This section searches 13 crystals of space group P-4m2 for one with a minimum direct gap of 0.506 eV, within 0.100 eV, calculating one candidate at a time with PW91 in FLEUR MaX-R8.1. Structural relaxation preceded the calculations and was done with PBEsol. For each candidate, the table gives the known mean atomic mass.

| candidate | mean atomic mass (u) |
|---|---|
| GaInP2 | 61.62 |
| ScBN2 | 20.95 |
| LuNbO4 | 55.31 |
| ZrTiPd2Sn2 | 98.23 |
| ZrHfSe4 | 97.60 |
| AlBN2 | 16.45 |
| Cd2TeSe | 107.85 |
| ZrHfS4 | 66.33 |
| ZnBeS2 | 34.63 |
| ZrHfO4 | 55.62 |
| ScGaN2 | 35.67 |
| Zn2TeSe | 84.33 |
| Bi2SeCl2O | 97.31 |

Among crystals of space group P-4m2, a higher mean atomic mass has mostly gone with a smaller minimum direct gap in earlier results, and the search uses this as a guide. A first calculation, for Zn2TeSe, yields a minimum direct gap of 0.984 eV. Since the result is too high, the next candidate has a higher mean atomic mass. Bi2SeCl2O, with 97.31 u, gives 1.467 eV. The result for Bi2SeCl2O moved away from the target, against the rule of thumb, so the mean atomic mass is not all that counts. The search continues. For Cd2TeSe, chosen for its higher mean atomic mass of 107.85 u after a result that was too high, the calculation gives 0.477 eV. With this crystal found, the search is complete after three runs.